Looking among films that contain cobalt for one with the wanted net spin moment per atom

The question here is which of 8 films that contain cobalt has a net spin moment per atom of 1.10 μB, within 0.03 μB. The net spin moment per atom is calculated with LDA in the unnamed plane-wave code, one candidate at a time.

Here is the density of states near the Fermi level of each candidate, as known from earlier calculations:

| candidate | crystal structure | film | DOS within 0.2 eV of the Fermi level (states/eV per atom) |
|---|---|---|---|
| Fe3CoB2(110) | Fmm2 | 5.3 Å | 0.9 |
| Co2Pt3Ir(11-20) | – | 8 Å, Ir at the surface | 1.5 |
| Co2Ni2Pd(110) | I4mm | 5.3 Å | 1.4 |
| CoPt(11-20) | R-3m | 6.6 Å | 1.3 |
| Fe3CoNiPt(11-20) | P3m1 | 7.9 Å | 1.0 |
| FeCo2Pt3(11-20) | – | 8 Å, Fe at the surface | 1.2 |
| Co2NiPt3(11-20) | – | 8 Å, Ni at the surface | 1.4 |
| FeCo2Pt(010) | C2/m | 3.9 Å | 1.3 |

What helps here is that, for films that contain cobalt, earlier results show a higher density of states near the Fermi level mostly going with a smaller net spin moment per atom. I picked candidates on that basis. I started with Co2Pt3Ir(11-20), which gave 0.78 μB. That is too low, so the next candidate has a lower density of states near the Fermi level: CoPt(11-20), with 1.3 states/eV per atom. It gave 1.12 μB. Since that is close enough to 1.10 μB, this crystal is the one the search was meant to find, and the search ends after two runs.